For ScN (rock salt), which share of N replaced by S gives a lattice parameter a of 4.537 Å, to within 0.005 Å? Calculations with PBE, run in the unnamed plane-wave code, will tell us. Calculations can only be run at the following settings: 0, 3.7, 6.25 and 12.5 %.

A first run at 6.25 % yields 4.558 Å. The value is too high. A second run, at 3.7 %, is needed to see which direction helps, and it gives 4.539 Å. As this falls within the tolerance, we stop the search, having made two runs in total.